We want the biaxial strain in the (001) plane at which BaSrHfTiO6 (Pmmm) has a minimum direct gap of 2.410 eV, give or take 0.006 eV. To find it we run rev-vdW-DF2 calculations with CP2K 2026.2. All crystal structures had been relaxed with PBE before these calculations were run. Now, runs can be done at -0.5, 0, +0.5 and +1 %, but not at any other setting.

The first run is at 0 %, and it comes out at 2.380 eV. That is too low, and from a single run we can't tell which way to move, so the second run goes at −0.5 %. It gives 2.408 eV. That result is within the tolerance, and the search ends.